At which biaxial strain in the (0001) plane does the in-plane stress of TaV2MoCN3 (P3m1) come to -18.548 GPa, to within 2.000 GPa? Calculations with PBE in the unnamed code are used to find out. Permitted settings for the runs: -2.4, -1.2, +1.2 and +2.4 %.

The first run, at +2.4 %, gives 14.165 GPa. Given that the present value is too high and that more stretching needs more tensile stress, the appropriate next setting is -1.2 %. It gives -8.398 GPa.

A straight line through the last two runs reaches the target at about -2.8 %. The nearest available setting is -2.4 %, which gives -17.736 GPa. The deviation from the target is within the tolerance, which ends the search.